# Searching crystals that contain silicon for a target electronic permittivity

Here the question is which of 10 crystals that contain silicon gives an electronic permittivity of 3.70. A deviation of 0.10 is allowed. The electronic permittivity is calculated candidate by candidate, using r2SCAN+D3(BJ)-ATM in the unnamed code.

Earlier calculations give the band gap of each candidate. The table lists them.

```
candidate          band gap (eV)
Zn2SiSnO6 (R3)              2.91
SiGeO4 (P1)                 5.20
SiGeSn2O8 (I-4m2)           2.59
Si3N4 (P31c)                5.35
SiO2 (P1)                   6.55
SiO2 (rutile)               6.60
TiSiO4 (I-4m2)              2.45
Zn4SiSnO8 (F-43m)           2.08
MgZn2Si3N6 (P31m)           1.56
ZnSiO3 (R3c)                4.64
```

Among crystals that contain silicon, a larger band gap mostly goes with a lower electronic permittivity. Earlier results show this. We use it to pick the next candidate. SiO2 (P1) is calculated first. The result is 1.98. The value falls short. So the search moves to a smaller band gap. Next is SiGeSn2O8, with 2.59 eV. It yields 3.81. A linear estimate from the last two results gives a band gap of about 2.83 eV. Zn2SiSnO6 is nearest among those left. Its band gap is 2.91 eV, and it gives 4.02. Zn2SiSnO6 shows the limits of the guide. Its result is further from the target. The band gap does not explain everything. The search goes on. Being too high, the result led to the choice of SiGeO4, a crystal with a larger band gap of 5.20 eV, which yielded 2.15. This lies below the target. A smaller band gap should help. ZnSiO3 is taken next, with a band gap of 4.64 eV. The result is 3.72. The search ends here. This crystal is the one sought.